# Which crystal fits? A target ionisation energy among films with (110) faces

The task is to find a crystal among 11 films with (110) faces whose ionisation energy is 4.6 eV. A deviation of 0.1 eV is allowed. We calculate one candidate after another with LDA in GPAW. The structures used here come from an earlier relaxation with PBE. For each candidate, the band gap is already known from previous calculations. The table collects them.

| candidate | crystal structure | film | band gap (eV) |
|---|---|---|---|
| GaCuSe2(110) | I-42d | 8.0 Å | 0.94 |
| SrCa2Br2F4(110) | – | 10 Å, Br at the surface | 3.89 |
| ZnSe(110) | zinc blende | 18.3 Å | 1.28 |
| PbS(110) | rock salt | 12.7 Å | 1.04 |
| Si2Sn(110) | Imma | 9.7 Å, H-capped | 1.09 |
| CuInS2(110) | I-42d | 9.9 Å | 0.53 |
| SiGe(110) | zinc blende | 15.8 Å, H-capped | 0.81 |
| Si5Te2S8(110) | – | 10 Å, Te at the surface | 1.56 |
| SiC(110) | zinc blende | 4.6 Å, H-capped | 2.59 |
| YScInN3(110) | – | 10 Å, Y at the surface | 0.69 |
| SiSe2(110) | I-42d | 6.3 Å | 1.77 |

Among films with (110) faces, a larger band gap mostly goes with a higher ionisation energy. This is known from earlier results. It guides the choice of candidates.

1. First comes SrCa2Br2F4(110). The calculated ionisation energy is 7.8 eV.
2. The last result is too high. We therefore try YScInN3(110), whose band gap of 0.69 eV is smaller. This gives 4.1 eV.
3. By a straight line through the last two results, we need a band gap of about 1.12 eV. Si2Sn(110) has 1.09 eV, the nearest value left. Its result is 4.9 eV.
4. A linear estimate from the last two results points to a band gap near 0.94 eV. The closest remaining candidate is GaCuSe2(110) (0.94 eV). The result is 5.4 eV.
5. The value for GaCuSe2(110) is further from the target than before. The band gap alone does not decide the outcome. We keep searching. We are above the target. Next is SiGe(110), with a smaller band gap of 0.81 eV. Its result is 4.6 eV.

This crystal meets the tolerance. The search ends after five runs.